The task is to determine the strain along [001] under uniaxial stress at which the volume per atom of AlCo (CsCl type) reaches 11.02 Å³, within 0.01 Å³. This is addressed by calculations with EAM in LAMMPS 22 Jul 2025. Only the following settings can be evaluated: -2, -1, 0, +1 and +2 %.

An initial run is made at 0 % and gives 10.94 Å³. At this stage the result is too low. It is known that stretching a crystal usually gives it more volume. The search therefore moves to +2 %, where the value is 11.02 Å³. The result is close enough to the target, and the search stops after two runs.